The question was which of 11 films that contain sulfur had an ionisation energy of 5.958 eV, within 0.060 eV. We calculated the ionisation energy one candidate at a time, with PBEsol in VASP 6.6.1.

Earlier work had computed the mean nearest-neighbour distance for all candidates. The values follow.

| candidate | crystal structure | film | mean nearest-neighbour distance (Å) |
|---|---|---|---|
| GeSnTeS(11-20) | R3m | 8.2 Å | 2.57 |
| Pb2SeS(110) | P4/mmm | 9.0 Å | 2.91 |
| MgZn3S4(100) | Pmn2_1 | 7.7 Å | 2.28 |
| Zn3HgS4(11-20) | P3m1 | 9.6 Å | 2.31 |
| Zn6TeSe3S2(100) | C2 | 6.0 Å | 2.33 |
| ZrHgS3(11-20) | R-3c | 9.9 Å | 2.41 |
| Zn2Cd3Se2S3(11-20) | R3m | 8.1 Å | 2.38 |
| Mg3ZnS4(11-20) | P-6m2 | 4.2 Å | 2.37 |
| MgS(001) | – | 10 Å, Mg at the surface | 2.55 |
| MgCd3Se3S(11-20) | R3m | 8.5 Å | 2.53 |
| Mg2Zn3S5(11-20) | R3m | 5.8 Å | 2.30 |

Among films that contain sulfur, a larger mean nearest-neighbour distance had mostly gone with a lower ionisation energy in earlier results. We used this to choose.

1. First came MgS(001). Its ionisation energy was 5.585 eV.
2. The result was below the target. We chose ZrHgS3(11-20), whose mean nearest-neighbour distance was smaller at 2.41 Å. It gave 6.160 eV.
3. Fitting a straight line to the last two results gave a mean nearest-neighbour distance of about 2.46 Å. The next run was on MgCd3Se3S(11-20), with 2.53 Å. The value was 5.923 eV.

This was the one. It met the target of 5.958 eV, and the search ended after three runs.